Matching a desired maximum atomic spin moment within a set of crystals of space group I-42d

The task is to pick, from 13 crystals of space group I-42d, a crystal with a maximum atomic spin moment of 3.81 μB within 0.10 μB. We calculate the maximum atomic spin moment with PBE+U in VASP, one candidate at a time. Earlier calculations provide the volume per atom of each candidate, and we list these values here.

| candidate | volume per atom (Å³) |
|---|---|
| Rb4KFe3O6 | 20.48 |
| Rb3K2Fe3O6 | 19.99 |
| Cs5Mn3O6 | 24.23 |
| Rb5MnFe2O6 | 21.01 |
| EuY2S4 | 21.85 |
| Rb5Mn2FeO6 | 21.22 |
| Cs5FeCo2O6 | 23.67 |
| NiP2F12 | 12.91 |
| K5Fe3O6 | 18.81 |
| FeSb2F12 | 16.74 |
| FeP2F12 | 13.50 |
| Cs5FeNi2O6 | 22.59 |
| EuGd2S4 | 22.34 |

Since earlier results for crystals of space group I-42d show that a larger volume per atom mostly goes with a larger maximum atomic spin moment, this trend serves as a guide in the search.

We begin with Rb5MnFe2O6, which gives 4.33 μB. Since the result is too high, we move to Rb3K2Fe3O6, whose volume per atom of 19.99 Å³ is smaller. Its result is 4.12 μB. Joining the two most recent results by a straight line, the target should lie at a volume per atom of roughly 18.48 Å³. We therefore try K5Fe3O6 (18.81 Å³) and obtain 4.12 μB. Being above the target, this points to a smaller volume per atom, so we try FeSb2F12 at 16.74 Å³. It yields 3.81 μB. That settles the search: this crystal is the one that was looked for.